Share of Nb replaced by W and the mean nearest-neighbour distance of TaNbC2 (P-6m2)

Calculations with r2SCAN in GPAW 26.7.0 are used to determine the share of Nb replaced by W at which TaNbC2 (P-6m2) has a mean nearest-neighbour distance of 2.213 Å, within 0.003 Å. Runs can be carried out at 0, 33.3, 66.7 and 100 %, and at no other settings.

A first calculation is made at 66.7 % and gives 2.227 Å. A second run at 100 % serves to find the direction, as the first value is too high. This run yields 2.214 Å. In total two runs were needed, as this result falls within the tolerance.